**Finding the biaxial strain in the (001) plane that gives GaCu2Ag (P4/mmm) a wanted mean nearest-neighbour distance**

For GaCu2Ag (P4/mmm), we search for the biaxial strain in the (001) plane that yields a mean nearest-neighbour distance of 2.571 Å, allowing a deviation of 0.001 Å. Each trial is a calculation with PBEsol in VASP 6.6.1. Runs can be made at 0, +1, +2 and +3 %, but not at values in between or beyond these.

Starting at 0 %, we obtain 2.562 Å. The result up to this point is too low. It is known that stretching a crystal usually moves its atoms apart, so the setting has to be shifted accordingly, and with +2 % the calculation gives 2.567 Å. From the last two points, a straight line hits the target at about +3.6 %. Running at +3 %, as close as the settings allow, yields 2.571 Å. The result is close enough to the target value of 2.571 Å to fall within the tolerance, and the search is complete after three runs.